Calculations with PBEsol in Quantum ESPRESSO 7.5 were used to determine the share of Hf replaced by Zr for which BaSrHf2O6 (P4/mmm) reaches a density of 7.95 g/cm³, within 0.10 g/cm³. The available runs are restricted to 0, 25, 50, 75 and 100 %, and intermediate settings were not computed.

The first run, at 100 %, gives 5.82 g/cm³. With the first run at an extreme setting giving too low a value, there was only one way to go, and 50 % was run next, giving 6.88 g/cm³. The change was in the right direction but too small, and the next run, at 25 %, goes further. It gives 7.43 g/cm³. By a linear estimate from the last two results the target lies near 1 %, so the next run was at 0 %, the closest available, giving 7.97 g/cm³. With this the target of 7.95 g/cm³ is met within the tolerance, and the search is complete.